We want the biaxial strain in the (100) plane at which HfTiCN (P4/mmm) has a mean nearest-neighbour distance of 2.1636 Å, with a tolerance of 0.0030 Å. Each run is an r2SCAN calculation in VASP. Only the following settings can be used in a run: -2.4, -1.6, -0.8 and 0 %.

At 0 %, the first run gives 2.1967 Å. The next run uses −0.8 % and gives 2.1791 Å. This choice follows from two facts: the value so far is too high, and stretching a crystal usually moves its atoms apart. The linear estimate from the last two runs is about −1.50 %. At −1.6 %, the nearest available setting, the result is 2.1616 Å. This lies within the tolerance around the target, and the search is complete after three runs.